At which biaxial strain in the (0001) plane does the in-plane stress of CoNi2Si6 (P-3m1) reach -5.168 GPa, within 0.500 GPa? We answer this with calculations using PBE in VASP. For this question, the set of allowed settings is fixed: -1.5, -0.75, +0.75 and +1.5 %.

The first setting tried is -0.75 %, which gives -2.545 GPa. The next run uses -1.5 % and gives -4.947 GPa. This choice follows from two facts: the value so far is too high, and more stretching needs more tensile stress. The result meets the target of -5.168 GPa within the tolerance. The search stops here.